**Tuning the volume per atom of BaCaNb2O6 (P4/mmm) by biaxial strain in the (001) plane**

At which biaxial strain in the (001) plane does the volume per atom of BaCaNb2O6 (P4/mmm) come to 13.101 Å³, within 0.060 Å³? Calculations with revPBE in SIESTA answer this. Runs are available only at the following settings: -4.5, -3, -1.5 and 0 %.

The first calculation is done at -4.5 % and comes out at 12.922 Å³. The value so far is too low. Since stretching a crystal usually gives it more volume, the next setting to try is -1.5 %, and it gives 13.485 Å³. Drawing a straight line through the last two results puts the target near -3.5 %. The closest setting on offer is -3 %, and it gives 13.209 Å³. Here the search runs out of settings. The result for -4.5 % and the result for -3 % sit on either side of 13.101 Å³, but neither is within the tolerance. Of the two, -3 % comes closest with 13.209 Å³. Joining the two results with a straight line reaches 13.101 Å³ near -3.6 %.